## The biaxial strain in the (110) plane at which C (Ia-3) reaches a target band gap

The task: find the biaxial strain in the (110) plane at which C (Ia-3) has a band gap of 4.22 eV, to within 0.01 eV. We compute with PBE0@PBE in GPAW. We take the crystal structures from an earlier relaxation with r2SCAN. The set of possible settings consists of -2.4, -1.2, 0, +1.2 and +2.4 % and nothing in between.

The first run, at 0 %, gives 4.31 eV.

That is too high, and one run does not show which way to go, so we try +1.2 %. It gives 4.33 eV.

The direction is wrong. At −2.4 %, on the other side, we obtain 4.10 eV.

The runs at −2.4 % and 0 % bracket the target. We try −1.2 % in between and obtain 4.21 eV.

That is close enough to the target 4.22 eV, and the search ends. It takes four runs in total.